Selecting by mean nearest-neighbour distance among crystals that contain lithium

The task is to identify, from 11 crystals that contain lithium, a crystal whose mean nearest-neighbour distance equals 2.4084 Å within 0.0300 Å. I proceed candidate by candidate, calculating the mean nearest-neighbour distance with r2SCAN in the unnamed code. For each candidate the mean atomic mass is already known. It is listed in the following table.

| candidate | structure | mean atomic mass (u) |
|---|---|---|
| Li2Al3AgTe6 | P31m | 80.69 |
| Li5In3O4 | P2 | 36.93 |
| Li2HgSiSe4 | I-4 | 69.80 |
| Li4Cd2GeSnS8 | Pm | 43.77 |
| LiScTa | P6_3/mmc | 77.62 |
| LiZr | CsCl type | 49.08 |
| Li2PdSe2 | Immm | 55.65 |
| Li6WSnS8 | P-42m | 37.54 |
| LiAgCl2 | Pmn2_1 | 46.43 |
| Li2YSbTeSe3 | Pm | 73.63 |
| Li3N | P6/mmm | 8.71 |

For crystals that contain lithium, previous results indicate that the mean nearest-neighbour distance is mostly larger when the mean atomic mass is higher. This tells me which candidate to take next. For LiZr, the first candidate, I obtain 2.9135 Å. As the value is too high, I went on to Li3N, whose mean atomic mass of 8.71 u is lower. The calculation gives 2.0060 Å. Since the value falls short of the target, the next candidate should have a higher mean atomic mass. I chose Li5In3O4 (36.93 u) and obtained 1.8763 Å. Against the tendency I had assumed, Li5In3O4 moves the value away from the target. This shows that the mean atomic mass does not determine everything. The search continues. Since the value falls short of the target, the next candidate should have a higher mean atomic mass. I chose LiAgCl2 (46.43 u) and obtained 2.4052 Å. This crystal is the one sought, and four runs were enough to find it.